LAK calculations with VASP locate the strain along a shortest lattice vector under uniaxial stress giving Sb4Te3Se3 (single layer) a band gap of 0.81 eV (tolerance 0.01 eV). The calculations use structures previously relaxed with PBE. Calculations are available only at 0, +0.75, +1.5 and +2.25 %.

The first run, at 0 %, gives 0.84 eV. The first run, at an extreme setting, gave a value too high, so only settings on one side remain. +1.5 % is next and gives 0.77 eV. Linear estimation puts the target at about +0.64 %. The nearest setting available is +0.75 %, giving 0.81 eV. The result lies within tolerance, so the search stops after three runs.

The complete sequence of runs is given in the following table.

| strain (%) | band gap (eV) |
|---|---|
| 0 | 0.84 |
| 1.5 | 0.77 |
| 0.75 | 0.81 |